### Searching crystals of space group Imm2 for a chosen bulk modulus

One by one, 11 crystals of space group Imm2 are calculated with SevenNet-0 in SevenNet, with the goal of finding a bulk modulus of 191.6 GPa within 6.0 GPa. Earlier calculations provide the volume per atom for all of the candidates, summarised in the table that follows.

| candidate | volume per atom (Å³) |
|---|---|
| Ga5As4P | 23.108 |
| Al3AsP2 | 21.672 |
| Zr2TaRuO8 | 12.452 |
| GaIn2Sb3 | 34.322 |
| TaNb5As2P4 | 16.811 |
| Hf2SiC | 14.675 |
| Ti4WCN4 | 9.794 |
| Al3SbAsP | 24.322 |
| Si2Ge3Sn | 24.075 |
| Sr2Ca2Sb2O | 28.566 |
| YSc2In2N5 | 12.818 |

For crystals of space group Imm2, earlier results indicate that the bulk modulus is mostly lower where the volume per atom is larger. This relation helps in choosing which candidate to try.

Starting with YSc2In2N5, we obtain a bulk modulus of 173.6 GPa. Being below the target, this result leads us to Ti4WCN4, which has a smaller volume per atom of 9.794 Å³. The calculation returns 277.8 GPa. Fitting a straight line to the last two results places the target at a volume per atom of about 12.296 Å³. Among those left, Zr2TaRuO8 with 12.452 Å³ comes closest, and the calculation returns 192.2 GPa. With 192.2 GPa, Zr2TaRuO8 meets the target of 191.6 GPa, and the search ends after three runs.